You wanted to know what biaxial strain in the (010) plane brings the volume per atom of Cd2Ag3BiO6 (C2/m) to 15.67 Å³, give or take 0.02 Å³. I ran mBEEF calculations in VASP to find out. The set-up only allows runs at -3, -2, -1 and 0 %, so I can't check any intermediate values.

A first calculation at 0 % came out at 16.14 Å³. So far the value had come out too high. As stretching a crystal usually gives it more volume, the sensible next step was -1 %, and that run gave 15.98 Å³.

A straight line through the last two runs reaches the target at about -2.9 %. The nearest available setting is -3 %, which gave 15.68 Å³. That falls within the tolerance, so no further runs were needed.